Target: a volume per atom of 28.5 Å³ for Cd3HgTe3S (R3m), within 0.2 Å³, set by share of Te replaced by Se. Runs use Stillinger-Weber in LAMMPS. The accessible settings are limited to 0, 33.3, 66.7 and 100 %.

The first run, at 33.3 %, gives 29.9 Å³.

The result exceeds the target, and one run cannot show the way, so a run at 0 % follows. It yields 31.5 Å³.

A straight line through the last two runs reaches the target at about 62 %. The nearest available setting, 66.7 %, gives 28.5 Å³.

This meets the target within the tolerance, and no further runs are needed.